**Finding a crystal with the wanted phonon-limited resistivity at 300 K among crystals that contain tantalum**

Our target is a phonon-limited resistivity at 300 K of 28.1 μΩ cm, within 1.0 μΩ cm, among 12 crystals that contain tantalum. The phonon-limited resistivity at 300 K is calculated one crystal at a time with PBEsol in the unnamed plane-wave code.

For reference, these are the Drude plasma energies of the candidates from earlier calculations.

| candidate | Drude plasma energy (eV) |
|---|---|
| TiTa2CN2 (P-6m2) | 4.495 |
| Zr2Ta2CN (P3m1) | 2.846 |
| Ta3W (P4/mmm) | 8.143 |
| TaNb (P4/mmm) | 7.938 |
| TaSi2 (Cmcm) | 4.675 |
| TaV (P4/mmm) | 6.989 |
| TaNbMoP3 (P-6) | 3.885 |
| TaW3 (Cmmm) | 6.720 |
| Ta2Ni (I4/mcm) | 3.939 |
| TiTaMo (P3m1) | 5.044 |
| TiTaSiC3 (Imm2) | 5.309 |
| Zr2TaC2N (P-3m1) | 5.870 |

Earlier results for crystals that contain tantalum show that those with a higher Drude plasma energy mostly have a lower phonon-limited resistivity at 300 K. We use this to guide the choice. First up is Ta3W, with a phonon-limited resistivity at 300 K of 10.2 μΩ cm. That is too low, so next we take a crystal with a lower Drude plasma energy: TaV, whose Drude plasma energy is 6.989 eV. It gives 27.7 μΩ cm. Close enough to 28.1 μΩ cm. This crystal is the one we were after.